### Search over strain along [0001] under uniaxial stress for the volume per atom of Sn5Te3Se2 (R-3m)

Which strain along [0001] under uniaxial stress brings the volume per atom of Sn5Te3Se2 (R-3m) to 30.008 Å³, within 0.030 Å³? r2SCAN calculations in VASP are made at several settings to find out. Runs are available only at -2.4, -1.2, 0, +1.2 and +2.4 %.

At 0 %, the first result is 30.185 Å³. It is known that stretching a crystal usually gives it more volume. The value so far being too high, -2.4 % was chosen next and gave 29.943 Å³.

A linear estimate points to roughly -1.8 %, so the next run is at the nearest setting, -1.2 %. It gives 30.070 Å³. Settings -2.4 % and -1.2 % are neighbours, and the target of 30.008 Å³ lies between their results. Neither result falls within the tolerance. The closest is -1.2 %, with 30.070 Å³. A linear interpolation between the two reaches the target at about -1.8 %.